The minimum direct gap of SiC (zinc blende) is to be brought to 1.927 eV, with a tolerance of 0.060 eV, by varying the thickness of a hydrogen-capped film with (110) faces. All values are obtained from PBE+D3(BJ) calculations in GPAW. Prior to these calculations, each crystal structure was relaxed with PBE. The settings at which a calculation may be performed are restricted to 4.6, 7.7, 10.8 and 13.9 Å.

A first run is made at 13.9 Å, and a value of 1.748 eV is obtained.

A result that is too low was obtained at the extreme setting used first. Hence only the settings on the remaining side need be considered. With 10.8 Å, the value 1.901 eV is found. The target of 1.927 eV is thus met within the tolerance, and the search is complete after two runs.